The biaxial strain in the (0001) plane giving TaNbAl10 (P312) a density of 4.64 g/cm³ (within 0.01 g/cm³) is sought. Each run uses r2SCAN in VASP. Runs are available only at 0, +0.75, +1.5 and +2.25 %.

Initial setting 0 %, result 4.72 g/cm³. The result is too high, and stretching a crystal usually lowers its density. That points to +1.5 %, which was run next and gives 4.63 g/cm³. The result is close enough to 4.64 g/cm³. Search ends.